At what biaxial strain in the (100) plane is the density of Si3Ge (P-4m2) equal to 3.265 g/cm³, within 0.010 g/cm³? Tersoff calculations in LAMMPS 22 Jul 2025 give the answer. Calculations can be done at -3, -1.5, 0, +1.5 and +3 % and at no other setting.

The search starts at +3 %, with a result of 3.027 g/cm³.

The value so far is too low. Since stretching a crystal usually lowers its density, the next setting is 0 %. It gives 3.155 g/cm³.

The last two results, joined by a straight line, hit the target at about -2.6 %. A run at -3 %, the nearest setting, gives 3.293 g/cm³.

Since the target falls between -3 % and 0 %, a run at -1.5 % follows. It gives 3.223 g/cm³.

Neither neighbour is within the tolerance: -3 % and -1.5 % bracket 3.265 g/cm³ but both miss. Closest: -3 %, at 3.293 g/cm³. A straight line between the two gives roughly -2.4 %.